Which of 15 crystals of three elements has a minimum direct gap of 5.40 eV, within 0.20 eV? We calculate the minimum direct gap for one candidate at a time, with r2SCAN in VASP 6.6.1.

We already know the mean atomic mass of all candidates. Here it is.

| candidate | mean atomic mass (u) |
|---|---|
| LiCdSb (P6_3mc) | 80.37 |
| CaZn2N2 (P-3m1) | 39.77 |
| Sc3InN4 (Pmm2) | 38.21 |
| TiSiO4 (P6_3mc) | 23.32 |
| LiBrO3 (R3m) | 26.97 |
| Cu3AsSe3 (R3c) | 71.78 |
| TaCu3Se4 (I-42m) | 85.93 |
| YSc4N5 (Immm) | 33.88 |
| CsSnF3 (R3c) | 61.72 |
| Li2ZrF6 (P-31m) | 24.34 |
| Mg4PdO6 (R-3c) | 27.24 |
| MgBe2As2 (P-3m1) | 38.43 |
| AlInO3 (R32) | 37.96 |
| HfSiO4 (F-43m) | 45.10 |
| Al4Sb3P (P-4m2) | 63.02 |

The choice follows a trend seen in earlier results for crystals of three elements. In these crystals, the minimum direct gap mostly falls as the mean atomic mass rises. A higher mean atomic mass usually means a smaller minimum direct gap.

First up is Li2ZrF6, with a minimum direct gap of 7.50 eV.

To bring the value down, we need a higher mean atomic mass. HfSiO4 has 45.10 u and gives 5.37 eV.

This crystal is the one that was sought, and the search stops.